Matching the maximum gap near the Fermi level of AlTlF4 (P4/mmm) to a goal through the share of F replaced by O

The question here is at which share of F replaced by O the maximum gap near the Fermi level of AlTlF4 (P4/mmm) reaches 3.179 eV, within 0.070 eV. We answer it with PBEsol calculations in Quantum ESPRESSO. The available settings are limited to 0, 3.12, 6.25 and 12.5 %.

At 3.12 %, the first calculation yields 3.397 eV.

Too high so far. To see which way the value moves, we make a second run at 12.5 %, which gives 2.729 eV.

Drawing a straight line through the last two results, we expect the target near 6.2 %. We take the closest available setting, 6.25 %, and get 3.190 eV.

That is within the tolerance, so the search ends here.